Finding the strain along [001] under uniaxial stress that gives Zr2CN (P4/mmm) a target uniaxial stress

Goal: the strain along [001] under uniaxial stress at which Zr2CN (P4/mmm) has a uniaxial stress of -13.0 GPa, within 2.0 GPa. Calculations with PBE in CP2K. The settings are limited to -3, -1.5, +1.5 and +3 %.

Start at -3 %, giving -16.3 GPa. Value too low. Because more stretching needs more tensile stress, the search moves to +1.5 %. Result: 6.4 GPa. Since the target falls between -3 % and +1.5 %, -1.5 % is tried. It gives -7.5 GPa. No match. The target of -13.0 GPa sits between the results for the adjacent settings -3 % and -1.5 %, both outside tolerance. -3 % is closest with -16.3 GPa. A straight line between the two results meets the target at roughly -2.4 %.